Which biaxial strain in the (001) plane gives WMoSi4 (P2) a volume per atom of 13.713 Å³, to a tolerance of 0.030 Å³? Runs with PBEsol in VASP settle the question. Only the settings -1, 0, +1 and +2 % may be used for the runs.

At 0 %, the starting point, the result is 13.282 Å³. The search has so far produced a value that is too low. Because stretching a crystal usually gives it more volume, it proceeds to +2 %, where the result is 13.697 Å³. The result meets the target within the tolerance, and the search stops here, after two runs.